### Selecting crystals of space group C2 by their band gap

The aim was to find which of 16 crystals of space group C2 has a band gap of 0.5 eV, within 0.1 eV. Candidates were calculated one after another using optB88-vdW in SIESTA.

The table below lists the mean nearest-neighbour distance of each candidate, taken from earlier calculations.

```
candidate,mean nearest-neighbour distance (Å)
Mg3HgGe2Se8,2.506
TaAl2W3Mo2,2.587
LiTaNbAgO6,2.014
MgHg3Ge2Se8,2.526
KLiTaNbO6,2.059
KInP2S7,2.237
MgV2ZnF10,1.933
Si2CO6,1.505
Ti2TaAl2W3,2.587
SnCO4,1.676
NaLiTaNbO6,2.011
Na2TaNbO6,2.054
Si5Ge7,2.432
TaNb2Al2W3,2.621
Si5Sn7,2.590
MgZnCo2F10,1.928
```

For crystals of space group C2, earlier results indicate that the band gap is mostly smaller where the mean nearest-neighbour distance is larger. The choice of candidates follows this trend.

The first candidate was Si5Sn7, with a band gap of 0.0 eV.

To raise the result, the next candidate needed a smaller mean nearest-neighbour distance. Mg3HgGe2Se8, with 2.506 Å, gave 0.9 eV.

A linear estimate from the last two results places the target near a mean nearest-neighbour distance of 2.543 Å. The closest remaining candidate is MgHg3Ge2Se8 (2.526 Å), which gave 0.4 eV.

It is therefore the crystal that was looked for. The search required three runs.